We wanted to find the share of Ga replaced by Al at which Ga2O3 (R-3c) had a formation energy of -2.53 eV/atom, give or take 0.06 eV/atom. For that we ran PBEsol in SIESTA. Only the settings 0, 25, 50, 75 and 100 % are admissible for the calculations.

The first run, at 75 %, gave -2.84 eV/atom. The value was below the target, but a single point did not show the direction, so we tried 25 % next and got -2.25 eV/atom. From the last two runs, a linear estimate gave about 49 %. We could not run exactly there, so we took 50 % and got -2.54 eV/atom. That was within the tolerance, so we stopped there.